The target is a lattice parameter a of 4.0851 Å for Si7Ge2Sn7 (P3m1), with a tolerance of 0.0050 Å. The setting varied is pressure, and each point is calculated with PET-MAD-S 1.6 in UPET 0.3.1. Runs are restricted to 0, 1, 2, 3 and 4 GPa, with no intermediate settings possible.

The search begins at 0 GPa, with a result of 4.1816 Å. The value so far is too high. Since pressure usually shortens the lattice parameters, the next run uses 1 GPa, which gives 4.1559 Å. The last two runs, joined by a straight line, point to about 3.8 GPa. At 4 GPa, the nearest setting available, the result is 4.0880 Å. That matches the target of 4.0851 Å within the tolerance, and the search stops here.